At what biaxial strain in the (10-10) plane does the band gap of Sc2GaInO6 (R3) come to 3.23 eV, within 0.01 eV? Calculations with PBE in ABINIT answer this. The available settings are limited to -2.25, -1.5, -0.75 and 0 %.

The first calculation is done at 0 %. It comes out at 3.09 eV.

The first run already used a setting at one end of the range, and its result came out too low. That leaves only the settings on one side, so the next run uses -0.75 %, which gives 3.15 eV.

Drawing a straight line through the last two results, we expect the target near -1.75 %. We take the closest available setting, -1.5 %, and get 3.19 eV.

A linear estimate from the last two runs points to about -2.25 %. The nearest setting we can use is -2.25 %, and it gives 3.24 eV.

This is close enough to the target, and no further runs are needed.